Ti4GaBiC2 (P-6m2): density against strain along [0001] under uniaxial stress

Which strain along [0001] under uniaxial stress brings the density of Ti4GaBiC2 (P-6m2) to 6.76 g/cm³? We accept results within 0.01 g/cm³. Each run is done with UPET at the PET-OMat-S level. The list of possible settings is fixed: -0.75, 0, +0.75 and +1.5 %. Runs at other settings are not possible.

At 0 %, the first calculation gives 6.83 g/cm³.

So far the result is too high. From physics, stretching a crystal usually lowers its density. The next setting is chosen on the side this points to. +1.5 % gives 6.77 g/cm³. That is within the tolerance of the target. The search ends here.